There are 11 crystals that contain ruthenium to choose from. We want one with a density of states near the Fermi level of 0.476 states/eV per atom, give or take 0.030 states/eV per atom. We calculate one candidate at a time with revPBE in VASP 6.6.1.

The table below lists the mean nearest-neighbour distance of each candidate. These values come from earlier calculations.

| candidate | structure | mean nearest-neighbour distance (Å) |
|---|---|---|
| Al2CoRu | I4/mmm | 2.55 |
| TiRuP | P-62m | 2.47 |
| Ta2RuN3 | P-6 | 2.07 |
| RuSi2 | fluorite | 2.47 |
| NbRu | P4/mmm | 2.77 |
| CaLaRu2O6 | Fm-3m | 2.15 |
| HfRuP | P-62m | 2.55 |
| AgRu | WC type | 2.76 |
| GaAuRu2 | P4/mmm | 2.65 |
| AlRu | CsCl type | 2.61 |
| ZrRuP | P-62m | 2.56 |

Earlier results for crystals that contain ruthenium show a trend. Those with a larger mean nearest-neighbour distance mostly have a higher density of states near the Fermi level. I used this to choose the next candidate.

First we calculate HfRuP. It gives 0.607 states/eV per atom. This is too high. So we pick a crystal with a smaller mean nearest-neighbour distance: TiRuP, with 2.47 Å. It gives 0.771 states/eV per atom. With TiRuP, we got further from the target. This does not fit the rule of thumb. The mean nearest-neighbour distance is only part of the story. The search continues. Since the result is too high, we look for a smaller mean nearest-neighbour distance. CaLaRu2O6 has 2.15 Å. Its result is 0.495 states/eV per atom. This result is within the tolerance, so the search is over. This is the crystal we wanted.